# Choosing the biaxial strain in the (0001) plane for a wanted mean nearest-neighbour distance of Zr6NiTe2 (P-62m)

The mean nearest-neighbour distance of Zr6NiTe2 (P-62m) should come to 2.854 Å, within 0.001 Å. Runs with RPBE in VASP search for the biaxial strain in the (0001) plane that gives it. Settings are limited to 0, +1.2, +2.4 and +3.6 %.

The first run, at +3.6 %, gives 2.870 Å.

The current result is too high. This points to +2.4 %, because stretching a crystal usually moves its atoms apart, and the run at +2.4 % gives 2.861 Å.

The linear estimate from the last two runs is about +1.5 %, so the next run is at +1.2 %, the nearest setting: 2.854 Å.

The run at +1.2 % gives 2.854 Å, which meets the target of 2.854 Å.